Objective: identify which of 11 crystals that contain zinc has a band gap of 4.9 eV, within 0.2 eV. The band gap is calculated for one candidate at a time with PBE in SIESTA 5.4.2. Structural relaxation was performed separately, with LDA.

The mean atomic mass of each candidate is already known and is listed below.

```
candidate	structure	mean atomic mass (u)
MgZnAl4O8	F-43m	23.26
ZnCdNi4O8	F-43m	38.61
MgZnO2	P3m1	30.42
ZnIn2S4	spinel	60.47
Zr4ZnPt	C2/m	104.23
ZnPt2Se3	P-3m1	115.41
Zn2CdHg2Te5	Cm	128.23
ZnTe	zinc blende	96.49
InGaZnO4	R3m	44.85
Mg3Zn2O5	C2/m	28.37
ZnAl2O4	spinel	26.19
```

In earlier results for crystals that contain zinc, crystals with a higher mean atomic mass mostly had a smaller band gap, and this is used to direct the search. Run 1, ZnPt2Se3: 0.0 eV. To raise the result, MgZnAl4O8 is chosen, whose mean atomic mass is lower (23.26 u). Its value is 4.9 eV. The result agrees with the target of 4.9 eV within the tolerance. This crystal is therefore the one sought, found after two runs.